### Target electron affinity for Ge (P4_32_12) through adjustment of the thickness of a hydrogen-capped film with (001) faces

The question here is at which thickness of a hydrogen-capped film with (001) faces the electron affinity of Ge (P4_32_12) reaches 3.4 eV, within 0.1 eV. We answer it with PBE calculations in VASP. Only the settings 5.4, 7.2, 9 and 10.7 Å can be computed, and the search is restricted to these values.

At 10.7 Å, the first calculation gives 4.0 eV. Because the first run already sat at the end of the range and came out too high, every remaining setting lies on one side of it. We therefore continued with 9 Å and obtained 3.8 eV. The result moved toward the target without reaching it. Going further, to 7.2 Å, gives 3.7 eV. We need to go further in the same direction, and 5.4 Å gives 3.4 eV. The result lies within the tolerance, which completes the search after four runs.